Screening films that contain phosphorus by electron affinity

Task: pick out, from 17 films that contain phosphorus, one with an electron affinity of 4.317 eV (within 0.100 eV). The electron affinity comes from PBE runs in GPAW, one crystal per run. Before these calculations, each crystal structure had been relaxed with PBEsol. Below is the band gap for each candidate. These values come from earlier calculations.

| candidate | crystal structure | film | band gap (eV) |
|---|---|---|---|
| AlGa5P6(010) | Cm | 5.8 Å | 0.395 |
| Ga3AsP2(100) | Imm2 | 7.8 Å | 1.152 |
| Al2InP3(11-20) | P3m1 | 5.9 Å | 0.549 |
| BaLiGaP2(100) | I-4m2 | 4.0 Å | 0.963 |
| GaP(11-20) | wurtzite | 3.8 Å | 2.015 |
| Zn2PI(11-20) | R3m | 6.0 Å | 2.059 |
| AlGa2P2N(100) | Imm2 | 5.4 Å | 0.202 |
| GaIn2AsP2(010) | Imm2 | 18.4 Å | 0.852 |
| AsP(11-20) | R3m | 5.4 Å | 0.308 |
| AlP(110) | zinc blende | 11.6 Å | 1.254 |
| Al2GaInP4(010) | Cm | 9.8 Å | 1.044 |
| Mg3P2(11-20) | P-3m1 | 8.3 Å | 0.954 |
| GaPO4(110) | C222_1 | 9.9 Å | 3.954 |
| AlGa2P3(100) | Imm2 | 5.8 Å | 0.445 |
| GaAlP2(100) | Pmn2_1 | 7.7 Å | 1.935 |
| GaInP2(100) | Pmn2_1 | 4.0 Å | 2.016 |
| Na2PS3(110) | C2/m | 5.6 Å | 2.957 |

Among films that contain phosphorus, a larger band gap mostly goes with a smaller electron affinity. We use this to choose the next candidate.

1. Our first choice is Na2PS3(110). The calculation gives 2.029 eV.
2. The result is below the target. We move to AlGa2P2N(100), with a smaller band gap of 0.202 eV. Its result is 4.777 eV.
3. The last two results, joined by a straight line, point to a band gap of roughly 0.663 eV. Next: Al2InP3(11-20) (0.549 eV), result 4.864 eV.
4. The result for Al2InP3(11-20) moved away from the target, against the rule of thumb. So the band gap is not all that counts. We carry on. A larger band gap should bring the value down. So we try AlP(110), at 1.254 eV. The result is 4.367 eV.

This crystal meets the target of 4.317 eV. The search is complete.